Calculations with PBEsol in VASP 6.6.1 determine the share of In replaced by Ga that brings the mean nearest-neighbour distance of In4SbAs2P (Pmm2) to 2.50 Å within 0.01 Å. Runs are possible only at 0, 25, 50, 75 and 100 %.

Starting at 100 %, the result is 2.43 Å. The first run used the extreme setting, and its value was too low, so only settings on one side remain. Next is 75 %, giving 2.45 Å. Still short of the target after a step the right way. At 50 %, further on, the result is 2.50 Å. The search is complete after three runs, as this result lies within tolerance.